### Adjusting the share of P replaced by As to reach a target mean nearest-neighbour distance in Co2P (Pnma)

At which share of P replaced by As does the mean nearest-neighbour distance of Co2P (Pnma) reach 2.2566 Å, within 0.0070 Å? To answer this I ran calculations with PET-OMat-S in UPET 0.3.1. Runs are possible only at the following settings: 0, 25, 75 and 100 %.

The calculation at 0 %, the first of the series, gave 2.1752 Å.

75 % was tried next, because the first run, made at the end of the range of settings, gave a value that was too low and left candidates on one side only. It gave 2.2611 Å. With this result the target is met within the tolerance, after two runs.